Finding the biaxial strain in the (11-20) plane that gives ZnHgS2 (P3m1) the wanted volume per atom

At which biaxial strain in the (11-20) plane does the volume per atom of ZnHgS2 (P3m1) reach 23.683 Å³, within 0.040 Å³? To answer this, we ran PET-OMat-S calculations in UPET. We only have calculations at 0, +1, +2 and +3 %, so those are the settings to choose from.

At 0 %, the first result is 23.424 Å³. So far the result is too low. We know that stretching a crystal usually gives it more volume, so the search moves to +2 %. That run gives 23.921 Å³.

From the last two runs, a linear estimate gives roughly +1.0 %. The next run is at +1 %, the nearest available, and gives 23.666 Å³. This lands within the tolerance around the target of 23.683 Å³, so no further runs are needed.